Using PBE in the unnamed code, we went through 8 crystals of space group P3m1 one candidate at a time, looking for one with a shear modulus of 12 GPa, within 3 GPa. The mean nearest-neighbour distance of each candidate is known from earlier calculations and is listed below.

\begin{tabular}{lr}
\hline
candidate & mean nearest-neighbour distance (Å) \\
\hline
MgBe3O4 & 1.665 \\
ZnSiN2 & 1.791 \\
Al3CuPt & 2.493 \\
YScAlN3 & 2.229 \\
LiInTeSe & 2.879 \\
Ge11Sn & 2.515 \\
CuAuSnBi & 2.739 \\
AlGa2SbAs2 & 2.517 \\
\hline
\end{tabular}

In earlier results for crystals of space group P3m1, candidates with a larger mean nearest-neighbour distance mostly had a lower shear modulus, so we let the mean nearest-neighbour distance steer the search.

We begin with Al3CuPt, whose shear modulus comes out at 70 GPa.

The value lies above the target, so we move to LiInTeSe, whose larger mean nearest-neighbour distance of 2.879 Å should help. It gives 13 GPa.

This is within the tolerance of the target value, so this crystal is the one we were looking for, found after two runs.